**Finding the right Fermi velocity among crystals of the NiAs type**

We have 10 crystals of the NiAs type to choose from. We want one with a Fermi velocity of 6.183 ×10⁵ m/s, give or take 0.300 ×10⁵ m/s. Each candidate is calculated in turn with WC in GPAW 26.7.0. The mean atomic mass is already known for every candidate. Here it is:

```
candidate  mean atomic mass (u)
PtSn                        157
AuPb                        202
NbN                          53
NbAs                         84
BP                           21
PdTe                        117
AlP                          29
PdSe                         93
AuSn                        158
AuSi                        113
```

We can lean on earlier results for crystals of the NiAs type. In those, crystals with a higher mean atomic mass mostly had a higher Fermi velocity. The choice follows this trend.

First candidate: PtSn. Its Fermi velocity is 9.869 ×10⁵ m/s.

The result is too high. We move to a lower mean atomic mass and take NbAs (84 u). It gives 3.221 ×10⁵ m/s.

A linear estimate through the last two points gives a mean atomic mass of about 117 u. Among the remaining crystals, PdTe is nearest (117 u). We get 5.974 ×10⁵ m/s.

It meets the target within the tolerance. We have found our crystal.